Problem: find the biaxial strain in the (001) plane for which the calculated volume per atom of GeSnTe2 (Cm) lies within 0.05 Å³ of 28.71 Å³. Method: PBEsol, in GPAW 26.7.0. Only the following settings are available for runs: 0, +0.75, +1.5 and +2.25 %.

The first run, at +0.75 %, gives 28.60 Å³. Our current result is too low. We know that stretching a crystal usually gives it more volume, and this tells us to move to +2.25 %. There the value is 29.10 Å³. The results at +0.75 % and +2.25 % bracket the target. A run at +1.5 %, between the two, yields 28.85 Å³. Between +0.75 % and +1.5 %, which are adjacent settings, the result crosses the target of 28.71 Å³. Neither of them is within the tolerance, however. Of the two, +0.75 % comes closest with 28.60 Å³. Drawing a straight line between the two results, we would expect the target at about +1.08 %.